## Searching crystals of four elements for a wanted formation energy

Which of 13 crystals of four elements has a formation energy of -1.2872 eV/atom, within 0.1000 eV/atom? To find out, we calculate the formation energy with PBEsol in VASP 6.6.1, one candidate at a time. The following table gives, for each candidate, the volume per atom found in earlier calculations.

```
candidate            volume per atom (Å³)
Cd5TeSeS3 (Imm2)                   27.196
Al3InAsP3 (Amm2)                   22.193
NaCuH2S2 (Pm)                      15.639
TiTa2Nb2N5 (I4/mmm)                10.284
HfTiMoSi6 (P2)                     14.249
NbSiSnC (Pmm2)                     16.643
ZrTa3WC5 (Cm)                      11.104
Ga3In3As2N4 (P3m1)                 16.859
CdHg3Te2Se2 (Pm)                   31.615
Y2ScInO6 (R3)                      13.095
La2AlGaO6 (I4/m)                   11.210
La3In4BiO12 (Pm)                   13.883
ZrVSiGe (Pm)                       15.783
```

Our choice was guided by earlier results for crystals of four elements, which show that those with a larger volume per atom mostly also have a higher formation energy. Our first choice is ZrTa3WC5, with a calculated formation energy of -0.5814 eV/atom. That lies above the target, so we move to TiTa2Nb2N5, which has a smaller volume per atom of 10.284 Å³. The calculation gives -1.3208 eV/atom. This is the crystal we were looking for, so the search ends here after two runs.